SiC (R3m): finding the pressure that gives a chosen lattice parameter c

The aim here is to find the pressure that gives SiC (R3m) a lattice parameter c of 34.938 Å, within 0.050 Å. I ran the calculations with PET-MAD-S 1.6 in UPET. The settings are limited to 0, 3, 6 and 9 GPa, so any run has to use one of them.

My first run was at 0 GPa. It gave 35.960 Å. The value so far is too high. Since pressure usually shortens the lattice parameters, I moved to 6 GPa, which gave 35.148 Å. That moved toward the target without reaching it. I continued to 9 GPa and got 34.907 Å. Since this lies within the tolerance, no further runs were needed. The search took three runs in total. Interpolating between the runs, I estimate that exactly 34.938 Å would be reached at about 8.61 GPa.